**Finding a crystal with a chosen band gap among crystals that contain sulfur**

The question in this section is which of 15 crystals that contain sulfur has a band gap of 2.586 eV, to within 0.100 eV. The band gap was calculated one candidate at a time with HSEsol in VASP. The crystal structures had already been relaxed with LDA before these calculations were done.

The following table lists the known mean atomic mass of each candidate.

```
candidate     structure  mean atomic mass (u)
MgSnSeS             R3m                    64
Zr3TiS8            Pmm2                    48
Sc2ZnSe2S2         Cmm2                    54
Hg6Te2SeS3         P3m1                   136
Zn6Te2SeS3         P3m1                    69
Zn5CdTeSe3S2         Cm                    72
HgPbTeS             R3m                   142
SnS2              I-42d                    61
MgZn2S3              Cc                    42
Cd4HgSeS4         I-4m2                    86
Cd4PbSeS4         I-4m2                    86
ZnAl2Se2S2         Cmm2                    49
Mg6Te2SeS3         P3m1                    48
SrS           rock salt                    60
CdHgSeS             R3m                   106
```

Earlier results for crystals that contain sulfur show that those with a higher mean atomic mass mostly have a smaller band gap, and this was used to guide the choice of candidates.

1. First, CdHgSeS was calculated, and the result is 0.673 eV.
2. As this is too low, a crystal with a lower mean atomic mass was needed, and Sc2ZnSe2S2, at 54 u, gives 2.834 eV.
3. Based on a straight line through the last two results, the mean atomic mass needed is about 60 u. The closest remaining candidate is SrS (60 u), giving 3.205 eV.
4. SrS gives a result further from the target, which goes against the rule of thumb and shows that the mean atomic mass is not all that counts. The search continues below. Since the result is too high, I moved to Zn5CdTeSe3S2, whose mean atomic mass is higher at 72 u, and this gives 1.716 eV.
5. A linear estimate based on the last two results suggests a mean atomic mass of about 65 u. Of the remaining crystals, MgSnSeS (64 u) lies nearest to this, and its result is 0.686 eV.
6. The result for MgSnSeS moved away from the target, against the rule of thumb, so the mean atomic mass is clearly not all that matters. The search continues below. Since the result is too low, I moved to SnS2, whose mean atomic mass is lower at 61 u, and this gives 2.608 eV.

This is close enough to 2.586 eV to meet the tolerance, so this crystal is the one that was wanted.